# Looking for the right band gap among films that contain oxygen

Which of these 15 films that contain oxygen has a band gap of 1.3 eV, within 0.1 eV? We find out by calculating band gap for one candidate after another with PBE in VASP. Here is the mean nearest-neighbour distance of each candidate, from earlier calculations:

```
candidate         crystal structure                     film  mean nearest-neighbour distance (Å)
Cu6Ag2SO3(0001)                   –   12 Å, S at the surface                                1.961
CaHfTeO2(100)                  I4mm                    5.7 Å                                2.270
Cu2O(111)                     Pn-3m                    9.9 Å                                1.859
MgO(110)                  rock salt                    9.0 Å                                2.046
La3LuO6(11-20)                 P3m1                    5.8 Å                                2.211
LiTaO3(11-20)                   R3c                   10.4 Å                                1.906
ScAlGa2O6(100)                    –  12 Å, Sc at the surface                                1.874
Fe3Sb3Se4O8(110)                  –   7 Å, Se at the surface                                2.053
Mg2ZnCdO4(110)                 P4mm                    8.9 Å                                2.100
NdO(001)                  rock salt                    5.0 Å                                2.421
NaLaTi2O6(100)                I-42m                   10.9 Å                                1.988
NbO2(110)                    I4_1/a                    6.9 Å                                1.943
SiGeO4(100)                 P-42_1m                    6.5 Å                                1.775
HfSiO4(10-10)                P6_3mc                    5.1 Å                                1.700
Nb2O5(010)                     Pmmn                   19.5 Å                                1.865
```

For films that contain oxygen, a larger mean nearest-neighbour distance has mostly gone with a smaller band gap in earlier results, so that's a useful guide here. We begin with NdO(001) and get a band gap of 0.0 eV. Too low. Next is CaHfTeO2(100), whose mean nearest-neighbour distance is smaller at 2.270 Å, and it gives 0.0 eV. Since the result is below the target, we pick Mg2ZnCdO4(110) with its smaller mean nearest-neighbour distance of 2.100 Å. That gives 1.1 eV. A straight line through the last two results puts the target at a mean nearest-neighbour distance of about 2.069 Å. The closest remaining candidate is Fe3Sb3Se4O8(110), at 2.053 Å, and it gives 0.0 eV. So Fe3Sb3Se4O8(110) took us further from the target, even though mean nearest-neighbour distance said otherwise. Mean nearest-neighbour distance is only a rough guide, and the search continues. Since the result is below the target, we pick Nb2O5(010) with its smaller mean nearest-neighbour distance of 1.865 Å. That gives 1.3 eV. So this is the crystal we were looking for.